For Sb (Pm-3m), the volume per atom depends on the pressure. This search finds the pressure that gives a volume per atom of 27.3 Å³, within 0.1 Å³. The calculations are done with PBEsol in VASP. The available settings are limited to 0, 1.5, 3, 4.5 and 6 GPa.

The starting setting is 0 GPa. The calculated value there is 28.9 Å³. The current value is too high. It is known that pressure lowers the volume per atom. The search therefore moves to 3 GPa, which gives 27.5 Å³. The change moved the value toward the target without reaching it. The next run continues in the same direction, at 4.5 GPa. It gives 27.0 Å³. The search ends without a match. The settings 3 GPa and 4.5 GPa are adjacent, and their results bracket the target of 27.3 Å³. Neither is close enough. The nearest result is 27.5 Å³, from 3 GPa. Interpolating linearly between them gives about 3.6 GPa.